We are looking among 8 crystals that contain tungsten for one with a density of states at the Fermi level of 0.321 states/eV per atom, give or take 0.030 states/eV per atom. Each candidate is calculated separately with PBEsol in GPAW. The crystal structures were relaxed beforehand with PBE, a different method from the one used here. The mean atomic mass of each candidate is already known and listed here.

| candidate | mean atomic mass (u) |
|---|---|
| WN (WC type) | 98.92 |
| MnWSb2 (P-3m1) | 120.57 |
| WMoN2 (Pmm2) | 76.95 |
| VWSb2 (P-3m1) | 119.58 |
| WSi2 (P6/mmm) | 80.00 |
| VWO5 (I4mm) | 44.97 |
| WMoO5 (I4mm) | 51.40 |
| WSi2 (I4/mmm) | 80.00 |

The choice follows a trend seen for crystals that contain tungsten. Earlier results show that a higher mean atomic mass mostly comes with a higher density of states at the Fermi level.

We start with WMoO5: 0.402 states/eV per atom. That is too high, so the next pick has a lower mean atomic mass: VWO5, at 44.97 u. It gives 0.316 states/eV per atom. This is the crystal we were after, found after two runs.